Of 13 crystals that contain ruthenium, one was sought with an elastic constant C12 of 135.85 GPa, within 3.00 GPa. The elastic constant C12 was calculated candidate by candidate, using MACE-MPA-0 in MACE 0.3.16.

Values of formation energy from earlier calculations, one per candidate:

| candidate | formation energy (eV/atom) |
|---|---|
| Pd5Ru2Si2Ge2 (P3m1) | −0.338 |
| Nb2FeRu (P4/mmm) | −0.144 |
| CoNi2RuSi8 (R-3m) | −0.393 |
| Cr6IrRuN2 (P4/mmm) | −0.260 |
| VIrRuGe (P4mm) | −0.262 |
| NiCuRu2 (P3m1) | 0.138 |
| Ru4SiGe (P-6m2) | −0.090 |
| HfRuPb2O6 (Fm-3m) | −1.912 |
| Al3NiIrRu (P4mm) | −0.783 |
| Ni3RuSi3Ge (R3) | −0.444 |
| ZrCrRu2 (P4/mmm) | −0.121 |
| NiIrRuSi6 (P3m1) | −0.391 |
| TiTa2Ru3 (P-3m1) | −0.467 |

Earlier results for crystals that contain ruthenium showed that those with a higher formation energy mostly had a higher elastic constant C12. This guided the choice of candidates.

1. A first calculation on HfRuPb2O6 gave an elastic constant C12 of 108.71 GPa.
2. Since the value was too low, the next candidate needed a higher formation energy. Al3NiIrRu, at −0.783 eV/atom, was run and gave 137.23 GPa.

That matched the target of 135.85 GPa within the tolerance, and the search among crystals stopped here.